Using PBE in SIESTA, we looked for the biaxial strain in the (0001) plane at which the effective electron mass of NaLiNb2O6 (R3) equals 1.156 mₑ to within 0.005 mₑ. Structure relaxation was done separately with PBEsol before the calculations shown here. Because runs can only be done at -2, -1, 0, +1 and +2 %, the question has to be settled at one of these settings.

Starting from 0 %, the result is 1.195 mₑ. Since the value is too high and one point alone gives no direction, we try -2 % next, which yields 1.249 mₑ.

The linear estimate from the last two runs is about +1.4 %. The closest setting we can use is +1 %, which yields 1.158 mₑ. The result is within the tolerance, which completes the search after three runs.

For reference, all of these runs are collected here in the order in which they were made.

| strain (%) | electron mass (mₑ) |
|---|---|
| 0 | 1.195 |
| -2 | 1.249 |
| 1 | 1.158 |